## Crystals of 5 elements screened for a given volume per atom

Among 14 crystals of 5 elements, one with a volume per atom of 13.022 Å³, within 0.600 Å³, was sought. Each candidate was calculated in turn with PBEsol in VASP 6.6.1. Each candidate's mean atomic mass, known beforehand, is given in the table below.

| candidate | mean atomic mass (u) |
|---|---|
| Al2Ga2In4Sb3As5 (Amm2) | 87.0 |
| BaCaZrNbO6 (Amm2) | 45.8 |
| Zn2Cu2SiSn3P8 (C2) | 55.6 |
| AlGa2InSbP3 (Pm) | 62.0 |
| ScAl2GaIn2N6 (Cm) | 40.2 |
| Na8Tl2Br2Cl7F (Pm) | 51.0 |
| NiPd2PtSi2Ge2 (Pm) | 83.5 |
| ZnCd5BiAsP2 (Amm2) | 97.3 |
| Ga3In3SbAs2P3 (Cm) | 76.5 |
| BaSrHfTiO6 (P4/nmm) | 54.7 |
| CaGeSnPb5O2 (Amm2) | 129.9 |
| BaZrSnPbO6 (Pmmm) | 65.0 |
| CsRbTlBiCl6 (F-43m) | 84.4 |
| Hf3Si2Ge2SnO16 (P1) | 46.3 |

Among crystals of 5 elements, earlier results had shown that the volume per atom was mostly larger where the mean atomic mass was higher. The candidates were picked with this in mind.

For BaCaZrNbO6, the first candidate, the volume per atom came out as 13.699 Å³. Too high, so the search moved to a lower mean atomic mass, choosing ScAl2GaIn2N6 at 40.2 u. It gave 12.783 Å³. The target was met by ScAl2GaIn2N6, at 12.783 Å³, after two runs.